Given 11 crystals that contain vanadium, we look for one whose density of states near the Fermi level equals 0.8 states/eV per atom within 0.1 states/eV per atom, calculating candidates one by one with PBE in CP2K. For each candidate, the mean nearest-neighbour distance from earlier calculations is:

```
candidate,structure,mean nearest-neighbour distance (Å)
VMo3,Cmmm,2.662
HfNb2VN4,P2/m,2.168
VRuSi2,P4/mmm,2.558
VRu,CsCl type,2.608
Zr2V2WMo,C2/m,2.792
VWCN,R3m,2.068
Ca2VGeO6,P4/mmm,2.051
TiV4Mo,F-43m,2.630
ZrTiTaV,Pmm2,2.802
TiVSi3Ge,C2,2.533
TaV3C4,Pm-3m,2.130
```

For crystals that contain vanadium, earlier results indicate that the density of states near the Fermi level is mostly higher where the mean nearest-neighbour distance is larger. The choice of candidates follows this trend.

The first candidate is HfNb2VN4. Its density of states near the Fermi level comes out as 0.6 states/eV per atom. This is too low, so a crystal with a larger mean nearest-neighbour distance is tried next: TiVSi3Ge, whose mean nearest-neighbour distance is 2.533 Å. It gives 0.3 states/eV per atom. This departs from the rule of thumb, since the result for TiVSi3Ge moved away from the target. The mean nearest-neighbour distance is not all that counts. The search continues. We are too low, which points to a crystal with a larger mean nearest-neighbour distance. With 2.802 Å, ZrTiTaV fits, and it gives 1.5 states/eV per atom. Drawing a straight line through the last two points gives a target mean nearest-neighbour distance of about 2.645 Å. The candidate closest to this is TiV4Mo, with 2.630 Å. It yields 1.4 states/eV per atom. This result is too high. A crystal with a smaller mean nearest-neighbour distance is tried next. That is VRuSi2, with a mean nearest-neighbour distance of 2.558 Å. It gives 0.8 states/eV per atom. The search therefore ends with this crystal.